# A crystal with a chosen volume per atom among crystals of space group R-3m

Among 10 crystals of space group R-3m, one with a volume per atom of 20.68 Å³ is sought. The tolerance is 0.70 Å³. Candidates are calculated one after the other with PBE in the unnamed plane-wave code. The mean atomic mass of every candidate is already known. It is listed below.

| candidate | mean atomic mass (u) |
|---|---|
| CdF | 65.7 |
| Ti4Mo | 57.5 |
| ZrV | 71.1 |
| MgB2 | 15.3 |
| SiF | 23.5 |
| Nb2H3 | 37.8 |
| Zn2H3 | 26.8 |
| Sc4As3 | 57.8 |
| Ca2B | 30.3 |
| Ba2TeSe | 120.3 |

The candidates are crystals of space group R-3m. For such crystals of space group R-3m, earlier results link a higher mean atomic mass with a larger volume per atom in most cases. The choice relies on this link. A first calculation for Sc4As3 gives 24.18 Å³. The result is too high. Next comes Nb2H3, with a lower mean atomic mass of 37.8 u. Its value is 11.40 Å³. A straight line through the last two results puts the target at a mean atomic mass of about 52.3 u. Of the remaining candidates, Ti4Mo comes nearest, at 57.5 u. It gives 16.82 Å³. No crystal was found. By the guiding rule, the mean atomic mass should lie between 57.5 u and 57.8 u. None of the remaining candidates has a mean atomic mass in that window. The nearest value was 24.18 Å³, for Sc4As3. The target was 20.68 Å³.